The strain along [001] under uniaxial stress is adjusted until the volume per atom of CeCdNi4 (F-43m) lies within 0.006 Å³ of 14.649 Å³. Each run uses PET-OMat-S as implemented in UPET 0.3.1. Runs could be carried out at -1.5, -0.75, 0, +0.75 and +1.5 % and at no other setting.

The initial setting is 0 %. It gives 14.711 Å³.
The value obtained so far was too high. It is known that stretching a crystal usually gives it more volume. The next run therefore used -1.5 %, on the side this points to. It gave 14.653 Å³.
This value is within the tolerance. The search ends after two runs.